We are looking for a crystal with an effective hole mass of 0.57 mₑ, give or take 0.03 mₑ, among 9 crystals of space group Cm that contain nitrogen. Each candidate is calculated in turn with PBE, using CP2K. The geometries used here come from an earlier relaxation with PBEsol. Earlier calculations give the following values of band gap for the candidates.

```
candidate     band gap (eV)
ScAl4InN6               2.6
TaNb5N10                0.8
Y3Al3In2N8              1.2
Zr2HfSi2GeN8            0.4
Sc6AlInN8               0.5
Hf2N2O                  1.9
GaAl3N4                 3.6
ScAl3Ga2N6              3.1
YSc3AlInN6              0.9
```

Previous results suggest that, for crystals of space group Cm that contain nitrogen, the effective hole mass is mostly larger where the band gap is larger. Candidates are picked with this in mind. The calculation for Sc6AlInN8, the first candidate, gives 0.44 mₑ. Too low. Moving to a larger band gap, we try YSc3AlInN6 (0.9 eV), which gives 0.62 mₑ. By a linear estimate the target sits at a band gap of about 0.8 eV, so the next candidate is TaNb5N10, with 0.8 eV, the nearest of those left. Result: 0.55 mₑ. TaNb5N10 gives 0.55 mₑ, close enough to 0.57 mₑ. Search closed after three runs.